This section searches for the pressure that brings the band gap of AlB2N3 (Cm) to 4.45 eV, to within 0.01 eV, using G0W0@PBE calculations in ABINIT 10.8.3. Before these calculations, the structures were relaxed with rev-vdW-DF2. The choice is limited to 0, 3, 6 and 12 GPa, since these are the only settings at which runs can be made.

The first run, at 0 GPa, gives 4.58 eV.

The first run used a setting at one end of the available range, and its result was too high. Only settings on one side of it remain, so the next run uses 6 GPa, which gives 4.45 eV. This is within the tolerance of the target, so the search ends after two runs.